At which pressure does the lattice parameter b of H4C8N (P-1) come to 8.0287 Å, within 0.0100 Å? I settle this with PET-OMat-S+D3(BJ) calculations in UPET. The protocol allows runs at 0, 1, 2, 3 and 4 GPa and at no other settings.

At 0 GPa, the first calculation yields 8.5136 Å. So far the value is too high. It is known that pressure usually shortens the lattice parameters. I therefore choose 2 GPa as the next setting and obtain 8.1592 Å. The linear estimate from the last two runs is about 2.7 GPa. The closest setting is 3 GPa. It gives 8.0601 Å. I continue further in the same direction, to 4 GPa. The result is 8.0302 Å. The result lies within the tolerance. I end the search after four runs.